Using SevenNet and SevenNet-l3i5, the formation energy is calculated for candidates from a set of 11 crystals that contain magnesium, one at a time, until a value within 0.100 eV/atom of -1.278 eV/atom is found.

Each candidate is listed with its mean atomic mass, which does not need to be calculated.

```
candidate          structure  mean atomic mass (u)
Mg2SiO4               I4/mmm                    20
MgMnCo2Ag2            P2_1/m                    69
SrMgF4                Cmc2_1                    31
Mg2GeSnO6                 R3                    34
KMgF3       cubic perovskite                    24
MgBePb2As4               I-4                    93
MgSc2O4                  R3m                    25
Mg4ZnO5                 Immm                    24
Mg4ZnCd2O7                Cm                    36
Mg4ScNbO8                I-4                    26
MgAlGaO4                Imma                    26
```

For crystals that contain magnesium, earlier results indicate that mean atomic mass and formation energy mostly rise together: a higher mean atomic mass goes with a higher formation energy. This relation is used to select candidates. The first candidate is MgAlGaO4. Its formation energy is -2.547 eV/atom. Below target. Selecting a higher mean atomic mass: Mg4ZnCd2O7, mean atomic mass 36 u, result -1.955 eV/atom. Since the value falls short of the target, the search moves to a higher mean atomic mass. MgMnCo2Ag2, at 69 u, gives 0.082 eV/atom. Search terminated without result. From the results so far and the search rule, the sought crystal should have a mean atomic mass between 36 u and 69 u. None of the untried candidates falls in this interval. Closest value obtained: -1.955 eV/atom, for Mg4ZnCd2O7.